Problem: at which uniaxial strain along x does the band gap of ZrS2 (CdI2 type) reach 1.08 eV, to within 0.05 eV? We answer this with r2SCAN+rVV10 calculations in the unnamed code. Keep in mind that calculations are available only at -4.22, -3.39, 0 and +1.92 %, so the answer has to be one of these settings.

The first run, at 0 %, gives 1.17 eV. The value is above the target. With only one point we cannot yet tell the direction, so we try -3.39 %, which gives 0.94 eV. We have run out of settings. The results for -3.39 % and 0 %, two neighbours in the list, bracket the target of 1.08 eV, but each misses it by more than the tolerance allows. The nearer one is 0 % with 1.17 eV. Linear interpolation between the two suggests a value of about -1.33 % would hit the target.